For In2TeC (R3m), we look for the biaxial strain in the (0001) plane that gives a volume per atom of 25.85 Å³ (within 0.08 Å³). Calculations with PBE in GPAW 26.7.0 will tell us. The answer must come from the settings we can actually run. Those are -2, -1, 0, +1 and +2 %, and only those.

Run one, at 0 %, gives 25.45 Å³. So far the value is too low. Since stretching a crystal usually gives it more volume, the search moves to +2 %. That run gives 26.21 Å³. A linear estimate gives about +1.1 %. We pick +1 %, the closest available setting. The run gives 25.83 Å³. That is within the tolerance, so the search ends.